Question: which of 11 crystals of three elements reaches an elastic constant C11 of 251.0 GPa, within 10.0 GPa? I compute candidates one by one using PBEsol in Quantum ESPRESSO 7.5. Earlier calculations supply the following volumes per atom for the candidates.

| candidate | volume per atom (Å³) |
|---|---|
| TaNi2Pb (Heusler) | 14.861 |
| CsNbO3 (P4mm) | 17.588 |
| Mg2ZnO3 (I4/mmm) | 9.488 |
| LiTiO2 (P4/mmm) | 8.457 |
| CaAs2C (R-3m) | 29.321 |
| LiNiO2 (P4/mmm) | 7.696 |
| Li2PdSb (F-43m) | 15.581 |
| CsHfF3 (cubic perovskite) | 16.844 |
| InAsO3 (R3m) | 15.607 |
| Al3InSb4 (P-43m) | 30.389 |
| BaSeO4 (F-43m) | 17.928 |

Among crystals of three elements, a larger volume per atom has mostly gone with a lower elastic constant C11 in earlier results. This guides which candidate I try next.

The search begins with CaAs2C, with an elastic constant C11 of 31.3 GPa. That is too low, so I turn to a crystal with a smaller volume per atom: TaNi2Pb, at 14.861 Å³. It gives 202.8 GPa. Drawing a straight line through the last two points, I expect the target at a volume per atom of roughly 10.797 Å³. I pick Mg2ZnO3 (9.488 Å³) and get 317.2 GPa. Search ended without a match. The results and the guiding rule point to a volume per atom between 9.488 Å³ and 14.861 Å³, but none of the remaining candidates falls in that interval. Closest result: TaNi2Pb, with 202.8 GPa.